It was to be determined which of 11 crystals that contain aluminium has an effective electron mass of 0.195 mₑ within 0.010 mₑ. Candidates were calculated one after the other using the unnamed code at the PBEsol level. The minimum direct gap of each candidate is known from earlier calculations and is listed below.

| candidate | structure | minimum direct gap (eV) |
|---|---|---|
| AlGaInAs3 | Cm | 0.52 |
| AlN | wurtzite | 4.09 |
| AlInP2 | Pmc2_1 | 1.59 |
| CaAlAsO | P6_3mc | 2.32 |
| Al2In2SbAs3 | Pm | 0.37 |
| Al2Ga3InN6 | P3m1 | 1.10 |
| Sc2AlGaN4 | Cm | 1.46 |
| AlGaInN3 | P3m1 | 0.82 |
| Sc2Al2InN5 | C2/m | 1.96 |
| AlGaSbAs | R3m | 0.39 |
| Al2O3 | R-3 | 5.84 |

Among crystals that contain aluminium, a larger minimum direct gap has mostly been found together with a larger effective electron mass in earlier results. The choice of the next candidate is guided by this.

AlInP2 was calculated first, yielding an effective electron mass of 0.302 mₑ.

A result above the target was obtained, so AlGaInAs3 was selected, having a smaller minimum direct gap of 0.52 eV. The calculation gave 0.039 mₑ.

A linear estimate from the last two results placed the target at a minimum direct gap of about 1.15 eV. The nearest candidate left was Al2Ga3InN6 (1.10 eV), which gave 0.197 mₑ.

This crystal meets the tolerance and is recorded as the result of the search, which required three runs.